## Which of the films with (11-20) faces has the wanted net spin moment per atom?

We look for a crystal among 11 films with (11-20) faces whose net spin moment per atom is 0.39 μB, within 0.05 μB. The net spin moment per atom is calculated with PBE, using VASP, for one candidate after the other. From earlier calculations, the candidates have the following values of mean nearest-neighbour distance.

| candidate | crystal structure | film | mean nearest-neighbour distance (Å) |
|---|---|---|---|
| FeCuSe2(11-20) | P3m1 | 5.9 Å | 2.33 |
| NiPt(11-20) | WC type | 5.4 Å | 2.49 |
| FeNi2Pt(11-20) | P-6m2 | 6.6 Å | 2.47 |
| CoIr(11-20) | R-3m | 8.0 Å | 2.51 |
| FeNiPt(11-20) | P3m1 | 6.7 Å | 2.46 |
| MgNiO2(11-20) | R-3m | 7.5 Å | 2.03 |
| MnTe(11-20) | NiAs type | 8.4 Å | 2.77 |
| FeNi(11-20) | WC type | 7.6 Å | 2.44 |
| Co2Pd(11-20) | CdI2 type | 5.3 Å | 2.42 |
| EuAl2Si2(11-20) | P-3m1 | 8.4 Å | 2.59 |
| Ni2Cu(11-20) | CdI2 type | 5.0 Å | 2.43 |

The choice of candidate is guided by earlier results for films with (11-20) faces, in which a larger mean nearest-neighbour distance mostly came with a larger net spin moment per atom.

The search starts with NiPt(11-20), which gives 0.57 μB.

Too high. The next choice is Ni2Cu(11-20), with a smaller mean nearest-neighbour distance of 2.43 Å, and it yields 0.39 μB.

Since this is close enough to 0.39 μB, we have found the crystal and stop here after two runs.